The goal is a formation energy of -0.402 eV/atom, within 0.100 eV/atom, among 10 crystals that contain tantalum. Each candidate is calculated in turn, using PBE in SIESTA.

The table below lists the volume per atom for each candidate, as known from earlier calculations.

```
candidate,structure,volume per atom (Å³)
RbKTa2O6,Amm2,13.294
HfTaSi4,Pmma,15.785
Ta2CuRu,I4/mmm,15.553
HfTaNbC3,P3m1,11.689
TaGe,zinc blende,25.066
YTaWMo3,R3m,18.549
Li3TaO4,I4/mmm,9.263
TaW2Si6,Fmmm,14.058
TaCd2BiO6,R-3,14.189
ScTaPb2O6,Amm2,14.065
```

For crystals that contain tantalum, earlier results mostly pair a larger volume per atom with a higher formation energy. Candidates are picked with this in mind.

1. The first candidate is RbKTa2O6, with a formation energy of -2.717 eV/atom.
2. Below target, so we choose a larger volume per atom. YTaWMo3 (18.549 Å³) gives 0.093 eV/atom.
3. A straight line through the last two results puts the target at a volume per atom of about 17.623 Å³. Of the candidates left, HfTaSi4 comes nearest with 15.785 Å³, and it gives -0.410 eV/atom.

That matches the target of -0.402 eV/atom, and the search among crystals stops here.